Search among crystals that contain aluminium for a set longitudinal speed of sound

Search among 14 crystals that contain aluminium for a longitudinal speed of sound of 5.7 km/s, tolerance 0.2 km/s. Method: PET-MAD-S 1.6 in UPET, one candidate per run.

Earlier runs already give the mean nearest-neighbour distance for all candidates. See the table.

\begin{tabular}{lrr}
\hline
candidate & structure & mean nearest-neighbour distance (Å) \\
\hline
TiAl6Mo & Cmmm & 2.682 \\
YAlN2 & R-3m & 2.204 \\
MgAlSe2I & P2/m & 2.602 \\
ScAlIn2N4 & P3m1 & 2.037 \\
Lu2ScAl9 & P-3m1 & 2.915 \\
Al3GaB2N6 & P3m1 & 1.727 \\
HfAl & P4/mmm & 2.945 \\
Al4Cu4Se7S & Imm2 & 2.364 \\
Sc5AlN6 & P31m & 2.050 \\
Al2GaInN4 & Pm & 1.925 \\
Al2PN & Pmc2\_1 & 2.031 \\
Al6Ag & R-3 & 2.818 \\
Al5As2P3 & C2 & 2.391 \\
AlPtMo6 & P-4m2 & 2.532 \\
\hline
\end{tabular}

In earlier results for crystals that contain aluminium, mean nearest-neighbour distance and longitudinal speed of sound mostly move in opposite directions. A larger mean nearest-neighbour distance points to a lower longitudinal speed of sound. The next candidate is picked on that basis. First candidate: TiAl6Mo. Its longitudinal speed of sound is 7.6 km/s. Too high, so we look for a larger mean nearest-neighbour distance. HfAl has 2.945 Å. It gives 4.6 km/s. By a straight line through the last two results, the target lies near 2.849 Å in mean nearest-neighbour distance. Al6Ag is closest at 2.818 Å. It gives 6.0 km/s. A straight line through the last two results puts the target at a mean nearest-neighbour distance of about 2.845 Å. Of those left, Lu2ScAl9 comes nearest (2.915 Å). It gives 5.6 km/s. This is the crystal in question, and the search is done.